We look for a crystal with a Debye temperature of 176 K, give or take 6 K, among 11 crystals that contain selenium. Each candidate is calculated in turn with PET-OMat-S in UPET 0.3.1.

The table below lists the mean atomic mass of each candidate, which is already known.

| candidate | mean atomic mass (u) |
|---|---|
| ZrWSn2Se4S4 (C2/m) | 79.7 |
| Zn5CdSeS5 (P3m1) | 56.5 |
| YSe (rock salt) | 83.9 |
| MgZn3Se4 (P-4m2) | 67.0 |
| BeCd5Te4Se2 (P3m1) | 103.3 |
| Na8SeS3 (Pm-3m) | 29.9 |
| Hg7SeS6 (Imm2) | 119.7 |
| Cd6Te3Se2S (P31m) | 103.9 |
| Hg2SeS (R-3m) | 128.1 |
| V2PSe (P-6m2) | 53.0 |
| Mg4SnTeSe4 (R3m) | 65.9 |

In crystals that contain selenium, as earlier results show, the Debye temperature mostly decreases as the mean atomic mass becomes higher. This served as our guide in the search. The search begins with Hg7SeS6. Its Debye temperature is 168 K. Too low, so we move to a lower mean atomic mass. The candidate Cd6Te3Se2S has 103.9 u and gives 168 K. The last result falls short, so we go to BeCd5Te4Se2, where the mean atomic mass is lower (103.3 u). The calculation gives 176 K. This is the crystal we were looking for, so the search ends here.